## Finding the pressure that sets the lattice parameter b of TiCo2MoSi2 (Pmc2_1)

Here the pressure is varied until the lattice parameter b of TiCo2MoSi2 (Pmc2_1) lies within 0.0060 Å of 6.7165 Å. Every run uses PET-OMat-S+D3(BJ) and the program UPET. The settings at which a run can be made are 0, 4, 8 and 16 GPa, and none besides.

We begin at 0 GPa and obtain 6.8426 Å. As the current value is too high and pressure usually shortens the lattice parameters, the search moves to 4 GPa. This gives 6.8069 Å.

Drawing a straight line through the two most recent results, we expect the target near 14.1 GPa. We therefore run at 16 GPa, the closest setting to hand, and obtain 6.7160 Å. This lies within the tolerance, so we are finished after three runs.